Question: which of 9 crystals of four elements has an effective hole mass of 0.57 mₑ, within 0.02 mₑ? The effective hole mass is calculated for one candidate at a time with r2SCAN in GPAW 26.7.0. Below are the candidates with their band gap, obtained in earlier calculations.

```
candidate,band gap (eV)
Pb4TeSe2S (P4/mmm),0.338
Na2CdSe2O6 (R-3m),4.345
CsGeBrCl2 (Cm),1.605
Zn8TeSe3S4 (P3m1),0.766
YSc3Al2N6 (Pmm2),0.908
ZnCd2HgS4 (P3m1),1.095
YSc2In2N5 (C2/m),1.826
Hg2PbTe2Se (Cm),0.744
Hf2SnPb3O9 (Amm2),3.209
```

Earlier results for crystals of four elements show that those with a larger band gap mostly have a larger effective hole mass. This guides the choice of candidates.

Run 1: YSc3Al2N6, with 0.40 mₑ.

With the result too low, the search moves to ZnCd2HgS4, whose band gap is 1.095 eV, a larger value. It yields 0.36 mₑ.

ZnCd2HgS4 goes against the rule of thumb, showing that band gap does not fully determine the result. Further candidates follow. With the result too low, the search moves to CsGeBrCl2, whose band gap is 1.605 eV, a larger value. It yields 0.20 mₑ.

Against expectation, CsGeBrCl2 lands further from the target. Band gap alone does not decide the outcome, and the search goes on. Next, YSc2In2N5, picked for its larger band gap of 1.826 eV because the last value was too low. It returns 0.57 mₑ.

That matches the target of 0.57 mₑ, and the search ends after four runs.